## Films with (001) faces screened for a target ionisation energy

Which of the 11 films with (001) faces reaches an ionisation energy of 3.4 eV, within 0.1 eV? The candidates are calculated in turn with PBEsol, using Quantum ESPRESSO. The band gap of each candidate is known from earlier calculations and is listed in the following table.

| candidate | crystal structure | film | band gap (eV) |
|---|---|---|---|
| KI(001) | – | 8 Å, K at the surface | 3.75 |
| HfGeO4(001) | P2/c | 9.9 Å | 2.62 |
| Si(001) | diamond | 4.1 Å, H-capped | 2.07 |
| NaClO3(001) | P2_1/m | 18.7 Å | 5.00 |
| TaInO4(001) | P2/c | 10.3 Å | 2.77 |
| NaPF6(001) | Fm-3m | 3.9 Å | 7.18 |
| HfO2(001) | I4_1/amd | 13.1 Å | 3.62 |
| CsCl(001) | rock salt | 10.4 Å | 4.74 |
| SrNiO2(001) | Cmcm | 7.4 Å | 0.19 |
| YNbO4(001) | P2/c | 5.3 Å | 4.11 |
| GeO2(001) | P4_12_12 | 10.8 Å | 2.14 |

The choice is guided by earlier results for films with (001) faces, which show that those with a larger band gap mostly have a higher ionisation energy. For CsCl(001), taken first, the result is 5.8 eV. Since the value lies above the target, Si(001) follows, with its smaller band gap of 2.07 eV. It yields 5.6 eV. The value is above the target, which points to a smaller band gap. Accordingly, SrNiO2(001) (band gap 0.19 eV) is calculated and gives 3.4 eV. Since this is within the tolerance, this crystal is the one that was looked for.